Which biaxial strain in the (0001) plane gives ScTaP2 (P-3m1) the wanted volume per atom

We searched for the biaxial strain in the (0001) plane that gave ScTaP2 (P-3m1) a volume per atom of 17.481 Å³, within 0.030 Å³. The calculations used PET-MAD-S 1.6 in UPET 0.3.1. Runs were possible only at 0, +1, +2 and +3 %.

A first run at +1 % came out at 17.713 Å³. Stretching a crystal usually gives it more volume. The value so far was too high, so this fixed the side to search. We ran 0 % and obtained 17.501 Å³. That met the tolerance. The search was over after two runs.